**Adjusting share of S replaced by Se to set the entropy at 298 K of CaS (rock salt)**

The aim was an entropy at 298 K of 29.97 J/(K·mol of atoms) for CaS (rock salt), with a tolerance of 0.30 J/(K·mol of atoms), reached by varying the share of S replaced by Se. All runs were done in UPET at the PET-OMAD-S level. Runs were available for 0, 25, 50, 75 and 100 %, and only for these.

A first run was made at 0 %. It gave 28.36 J/(K·mol of atoms). With the first run at the end of the range and its value too low, only one direction was left to search. The run at 25 % followed and returned 30.15 J/(K·mol of atoms). Since this met the target within the tolerance, the search was complete after two runs.